**A target change in volume per atom among zirconium-doped crystals**

Which of 11 zirconium-doped crystals has a change in volume per atom of 2.010 %, within 0.100 %? To find out, we calculate the change in volume per atom with PET-MAD-S 1.6 in UPET, one candidate at a time.

We begin with what earlier calculations tell us: the distance to the site's neighbours of every candidate, shown in the table below.

<table>
<tr><th>candidate</th><th>crystal structure</th><th>defect</th><th>mean distance to neighbours (Å)</th></tr>
<tr><td>TiSi</td><td>Cmmm</td><td>Zr-doped, cell of 32 atoms</td><td>2.8487</td></tr>
<tr><td>CaAl2Ni3</td><td>P6/mmm</td><td>Zr-doped, cell of 36 atoms</td><td>3.0803</td></tr>
<tr><td>TiCuSb</td><td>P6_3/mmc</td><td>Zr-doped, cell of 36 atoms</td><td>3.0428</td></tr>
<tr><td>ThPdSn</td><td>half-Heusler</td><td>Zr-doped, cell of 24 atoms</td><td>2.8152</td></tr>
<tr><td>YIr2</td><td>cubic Laves</td><td>Zr-doped, cell of 24 atoms</td><td>3.1208</td></tr>
<tr><td>Ti2CN</td><td>P4/mmm</td><td>Zr-doped, cell of 32 atoms</td><td>2.2180</td></tr>
<tr><td>Hf4TiC2N3</td><td>R3m</td><td>Zr-doped, cell of 30 atoms</td><td>2.3294</td></tr>
<tr><td>Ta3Mo2C5</td><td>C2/m</td><td>Zr-doped, cell of 30 atoms</td><td>2.2821</td></tr>
<tr><td>TiTaSi4</td><td>Amm2</td><td>Zr-doped, cell of 30 atoms</td><td>2.7147</td></tr>
<tr><td>TiO2</td><td>P2_1/c</td><td>Zr-doped, cell of 24 atoms</td><td>2.1251</td></tr>
<tr><td>WMo2</td><td>CdI2 type</td><td>Zr-doped, cell of 27 atoms</td><td>2.8062</td></tr>
</table>

Our choice was guided by earlier results for zirconium-doped crystals, which show that those with a larger distance to the site's neighbours mostly have a smaller change in volume per atom.

We begin the search with Zr-doped TiSi and obtain a change in volume per atom of 1.539 %. That lies below the target, so we move to Zr-doped TiTaSi4, which has a smaller distance to the site's neighbours of 2.7147 Å. The calculation gives 2.038 %. That matches the target of 2.010 %, and so this crystal is the one sought. The search took two runs in total.